Effect of biaxial strain in the (010) plane on the density of Zn2As2O7 (C2/m)

At which biaxial strain in the (010) plane does the density of Zn2As2O7 (C2/m) equal 4.72 g/cm³, within 0.01 g/cm³? The question is answered by MACE-MPA-0 calculations in MACE 0.3.16. Runs are restricted to the settings -2.4, -1.2, 0, +1.2 and +2.4 %.

A first calculation at +2.4 % gives a value of 4.62 g/cm³. At this stage the result was too low. It is known that stretching a crystal usually lowers its density. Accordingly, the search moved to +1.2 %, where the calculated value was 4.67 g/cm³.

A straight line through the last two runs reaches the target at about 0.0 %. The nearest available setting, 0 %, gives 4.72 g/cm³. As this is within the tolerance of the target value, no further runs were made. The search required three runs.